Among 12 crystals that contain titanium, one is sought whose formation energy is -2.0461 eV/atom within 0.0800 eV/atom. Calculations with AM05 in SIESTA 5.4.2 are run on one candidate after another.

We have the mean nearest-neighbour distance for all candidates from earlier calculations. They are listed here.

| candidate | structure | mean nearest-neighbour distance (Å) |
|---|---|---|
| TiNbSiGe | Pmm2 | 2.614 |
| TiZn | R-3m | 2.715 |
| Ti4GeSnO12 | C222 | 1.797 |
| Ti2SnO6 | C2 | 1.827 |
| ZrHfTiMoSi8 | P2 | 2.544 |
| TiTaVN3 | Imm2 | 2.089 |
| Ti3V3Si2C4 | P3m1 | 2.146 |
| Ti2FeRuO6 | R3 | 1.944 |
| ZrTiNbN3 | P3m1 | 2.173 |
| TiGe2O6 | C222 | 1.764 |
| Ti4Al7Co | Imm2 | 2.698 |
| TiGeO4 | I-4m2 | 1.921 |

In earlier results for crystals that contain titanium, the formation energy was mostly higher where the mean nearest-neighbour distance was larger. This helps decide which candidate to try.

For TiGeO4, the first candidate, the calculation gives -2.2710 eV/atom. The value falls short, so we pick Ti2FeRuO6, with a larger mean nearest-neighbour distance of 1.944 Å. Its result is -2.1100 eV/atom. This crystal meets the target, and we stop.